Identification of a crystal with a given effective hole mass from among crystals that contain silicon

Using PBE in CP2K, the effective hole mass is calculated for one candidate after another, in order to find which of 17 crystals that contain silicon reaches 2.21 mₑ within 0.09 mₑ. Before these calculations, the structures were relaxed with PBEsol.

The band gap of each candidate is known from earlier calculations and is listed below.

```
candidate,structure,band gap (eV)
HfSi2SnO8,P3m1,2.960
Zr2TiSiO8,C2/m,1.496
Zn2SiGeN4,Pc,2.730
Si2Ge3Sn,Imm2,0.319
SiSnC2,P3m1,1.354
HfSi4C5,R3m,1.136
ZrHfSi2Ge4O16,C2/m,1.682
Cd4SiS6,Cc,1.531
Mg2SiSnO6,R3,3.686
Si8GeSn,P1,0.591
SiGeSn2O8,P3m1,1.672
Li8SiGeO8,Amm2,4.633
Zr2HfSi3N8,P1,2.584
Si8Ge3Sn,P1,0.474
Ti2Pt2SiGe,R3m,0.957
Ti2SiSnO8,Cmm2,1.614
TiSiGeSnO8,Imm2,1.798
```

Earlier results for crystals that contain silicon show that those with a larger band gap mostly have a larger effective hole mass. This guides the choice of candidates. The first crystal calculated is Zr2TiSiO8, with a result of 2.00 mₑ. To raise the result, the search moves to a larger band gap: TiSiGeSnO8, with 1.798 eV, gives 1.65 mₑ. The rule of thumb fails for TiSiGeSnO8, whose result moved away from the target. The band gap is thus not decisive on its own, and further candidates are calculated. Since the value is too low, a candidate with a larger band gap is chosen, namely Zr2HfSi3N8 (2.584 eV). The calculation gives 1.51 mₑ. The value for Zr2HfSi3N8 departs from the target, contrary to expectation from the band gap. Other factors evidently play a part. The search proceeds. As the value falls short of the target, the next candidate should have a larger band gap. This is Mg2SiSnO6, at 3.686 eV, which gives 2.16 mₑ. This crystal therefore satisfies the condition, and the search ends after four runs.